Target: an effective hole mass of 1.28 mₑ, within 0.04 mₑ, among 11 crystals that contain bromine. Each candidate is calculated separately with PBEsol in VASP 6.6.1.

Earlier calculations give the following values of the minimum direct gap for the candidates.

```
candidate,minimum direct gap (eV)
LiAgBrCl (P3m1),2.10
Cs2Pb2Br3Cl3 (Pmm2),1.69
CsMgBr3 (P6_3/mmc),4.09
AuBr (I4_1/amd),1.65
Li2Ag2BrCl3 (R3m),2.42
CsRbSnI3Br3 (C2),0.62
Cs2Sn2BrCl5 (Cmmm),0.48
BiBrO (Pnma),2.84
LiBr (rock salt),5.00
Cs2Pb2BrCl5 (Cmmm),1.88
Cs2Pb2Br3Cl3 (P-4m2),1.60
```

Trend for crystals that contain bromine from earlier results: larger minimum direct gap, mostly larger effective hole mass. The search follows this trend. Starting with Cs2Pb2Br3Cl3 (P-4m2) gives 0.15 mₑ. The result is too low. CsMgBr3, with a larger minimum direct gap of 4.09 eV, follows and gives 1.26 mₑ. With a deviation from 1.28 mₑ inside the tolerance, this crystal is the one sought.